This part of the data set records a search for the biaxial strain in the (001) plane that brings the minimum direct gap of GaP (zinc blende) to 2.77 eV, to within 0.01 eV, using calculations with G0W0@PBEsol in VASP 6.6.1. Structural relaxation was done in a separate, earlier step with PBEsol, and the values here were computed on the resulting structures. Calculations in this data set can be run only at -2.4, -1.2, 0, +1.2 and +2.4 %, and no intermediate settings are available.

The initial run is made at 0 % and gives 2.74 eV. The result is too low, but one run cannot show which way the setting should change, so the next calculation is done at +1.2 %. It gives 2.53 eV. Since the previous step led away from the target, the setting is changed the other way, to -2.4 %, where the value is 2.87 eV. From a straight line through the previous two points, the target should lie at about -1.3 %. The run at -1.2 %, the closest setting available, returns 2.81 eV. Between the neighbouring settings -1.2 % and 0 % the result passes the target of 2.77 eV, but neither of them lands within the tolerance, and no setting satisfies the search. The nearest result belongs to 0 %, with 2.74 eV. Interpolating linearly between the two gives an estimate of about -0.5 %.